Finding the pressure that gives BeSe (NiAs type) a chosen lattice parameter a

We want to know at which pressure the lattice parameter a of BeSe (NiAs type) comes to 3.461 Å, allowing a deviation of 0.004 Å. Calculations with HISS in the unnamed plane-wave code give the answer. You may choose only among 0, 2, 4, 6 and 8 GPa, since no other settings can be run.

The first run, at 4 GPa, gives 3.449 Å.

At this point the value is too low. It is known that pressure usually shortens the lattice parameters, so the search moves to 2 GPa. The result there is 3.470 Å.

Neither 2 GPa nor 4 GPa gives a result within the tolerance, although 3.461 Å lies between their results and no setting exists between them. Of the two, 2 GPa is closer, with 3.470 Å. If we draw a straight line between the two results, it meets the target at about 2.9 GPa.